This search looks among 13 crystals that contain magnesium for a shear modulus of 39.7 GPa within 1.0 GPa. Candidates are taken one by one, and each is calculated with PET-OMat-S in UPET. The volume per atom of each candidate is known from earlier calculations and is listed in the table below.

| candidate | volume per atom (Å³) |
|---|---|
| MgAlMo4 (C2/m) | 16.254 |
| MgZn5Se2S4 (P3m1) | 21.805 |
| MgZn2Se2S (P-3m1) | 19.006 |
| Mg2ZnCdSe4 (P3m1) | 26.853 |
| MgHgW2O8 (P2) | 12.699 |
| MgCo6Sn6 (P6/mmm) | 16.256 |
| Sr2CaMgCu4Sb4 (C2/m) | 23.784 |
| MgPbSeS (P4/mmm) | 24.603 |
| MgZnSe2 (P3m1) | 25.312 |
| Mg2ScSe3F (P-6m2) | 18.808 |
| MgHgTe2 (I-42d) | 35.628 |
| MgBe3SeS3 (R3m) | 17.130 |
| Mg4In8SbAs3 (Cm) | 26.066 |

The choice is guided by earlier results for crystals that contain magnesium, in which a larger volume per atom mostly goes with a lower shear modulus.

The first candidate is Sr2CaMgCu4Sb4, and its shear modulus comes out as 24.3 GPa.

Because the last result is too low, the next choice is MgBe3SeS3, a crystal with a smaller volume per atom (17.130 Å³). It gives 39.3 GPa.

With this result inside the tolerance, the search stops here, after two runs.